Using HSE06@PBE in GPAW, we search 12 crystals that contain chlorine for one with a band gap of 6.915 eV, allowing a deviation of 0.200 eV. Candidates are calculated one at a time. Before these calculations, the structures had been relaxed with another method, PBEsol. Here are the candidates with their mean atomic mass, which is known in advance.

```
candidate             mean atomic mass (u)
Ag2SnCl6 (Fm-3m)                      60.8
K2H4BrCl5O2 (P1)                      26.5
TlCl (rock salt)                     119.9
CsNaGeCl6 (F-43m)                     49.0
Ca6As3Br2Cl (P31m)                    55.0
Cs2Sr2Br3Cl3 (P-4m2)                  78.7
LiInAsCl (R3m)                        58.0
Hg2P3Cl (C2/c)                        88.3
Cs2AgAsCl6 (Fm-3m)                    66.1
LiCl (wurtzite)                       21.2
ZnCl2 (I-42d)                         45.4
Cs3RbIBrCl2 (P4/mmm)                  95.2
```

We can narrow the search with a trend seen in earlier results for crystals that contain chlorine: those with a higher mean atomic mass mostly have a smaller band gap. The first candidate is Ag2SnCl6, with a band gap of 2.872 eV. That is too low. Moving to a lower mean atomic mass, we take K2H4BrCl5O2, whose mean atomic mass is 26.5 u. Its result is 3.765 eV. The value falls short of the target, so we go to a lower mean atomic mass. For LiCl (mean atomic mass 21.2 u), the result is 7.296 eV. The search ends without finding the crystal. As the rule guiding the search and the results so far suggest, its mean atomic mass should be between 21.2 u and 26.5 u. No candidate that has not yet been tried lies in this interval. Of the crystals computed, LiCl gave the closest value, 7.296 eV.